Selecting from crystals with the zinc-blende structure on the basis of Young's modulus

From a pool of 13 crystals with the zinc-blende structure, one candidate at a time is calculated with PBEsol in VASP, with the goal of finding a Young's modulus of 113.19 GPa to within 8.00 GPa. For each candidate, the mean nearest-neighbour distance is already available from earlier calculations and is reported below.

```
candidate  mean nearest-neighbour distance (Å)
ZrC                                       2.19
SrO                                       2.40
SnC                                       2.18
ZnO                                       1.97
LaAs                                      2.91
YP                                        2.69
CuS                                       2.22
GaP                                       2.35
AlP                                       2.37
CsCl                                      3.32
NiN                                       1.85
LiBr                                      2.51
GeC                                       1.98
```

The choice of candidates is guided by the observation, from earlier results for crystals with the zinc-blende structure, that a larger mean nearest-neighbour distance tends to coincide with a lower Young's modulus.

The first candidate, LaAs, gives a Young's modulus of 7.09 GPa.

Since the result lies below the target, the next candidate should have a smaller mean nearest-neighbour distance. The choice is LiBr (2.51 Å), giving 16.70 GPa.

With the value too low, a smaller mean nearest-neighbour distance is sought, and SnC (2.18 Å) is selected. It returns 216.27 GPa.

A linear estimate based on the two latest results gives a mean nearest-neighbour distance of about 2.35 Å. The closest remaining crystal, GaP (2.35 Å), yields 131.94 GPa.

Joining the two most recent results with a straight line indicates a mean nearest-neighbour distance of roughly 2.39 Å. SrO, at 2.40 Å, is the closest remaining choice and returns 40.15 GPa.

The result is below the target, so AlP, with a smaller mean nearest-neighbour distance of 2.37 Å, is calculated next and gives 116.77 GPa.

This crystal thus satisfies the target, and the search ends after six runs in total.